Effect of strain along [0001] under uniaxial stress on the band gap of ZnSnO3 (R3c)

The aim is to find the strain along [0001] under uniaxial stress at which the band gap of ZnSnO3 (R3c) reaches 1.18 eV, within 0.01 eV. This is determined by calculations with PBEsol in the unnamed code. No settings other than 0, +0.75, +1.5 and +2.25 % are accessible to calculation.

The search begins at 0 %, where the result is 1.25 eV.

At the limit of the range the value obtained was higher than required. The search therefore moves inward to +1.5 %, for which the calculation gives 1.18 eV.

As this is within the tolerance of the target value, no further runs were made. The search required two runs.